### Identification of a crystal with a prescribed formation energy among crystals that contain lead

Among 16 crystals that contain lead, a crystal with a formation energy of -2.091 eV/atom within 0.100 eV/atom is sought. The candidates are calculated one after another with vdW-DF-C09 in SIESTA 5.4.2.

Earlier calculations provide the mean nearest-neighbour distance for each candidate, as summarized below.

| candidate | structure | mean nearest-neighbour distance (Å) |
|---|---|---|
| SrPbH4 | P4/nmm | 2.2326 |
| HfPbO3 | cubic perovskite | 2.2344 |
| SiPbP2 | R3m | 2.3701 |
| Ba3Al2Pb2 | Immm | 3.0920 |
| InCuPb2 | P4/mmm | 3.2334 |
| Sr2HfPbO6 | P4/mmm | 2.2387 |
| TiSnPb2O6 | P4mm | 2.0919 |
| Ge3Pb5O8 | Imm2 | 2.1706 |
| HgPb2Se3 | Immm | 2.9378 |
| SiPbAs2 | R3m | 2.4829 |
| Ca3PbSe4 | Pm-3m | 2.9796 |
| SrPbCl4 | P4/nmm | 2.8498 |
| SnPbO3 | cubic perovskite | 2.2287 |
| Sr2NbPbO6 | P4/mmm | 2.2118 |
| HfTiPb2O6 | P4mm | 2.0949 |
| PbTiO3 | cubic perovskite | 2.1314 |

In earlier results for crystals that contain lead, crystals with a larger mean nearest-neighbour distance were mostly found to have a higher formation energy, and this was taken into account in choosing the next candidate.

The first candidate is SiPbAs2, for which a formation energy of 0.140 eV/atom is obtained. The result lies above the target. Accordingly, TiSnPb2O6, whose mean nearest-neighbour distance of 2.0919 Å is smaller, is calculated next and gives -2.076 eV/atom. This crystal meets the target within the tolerance and is thus the one being looked for.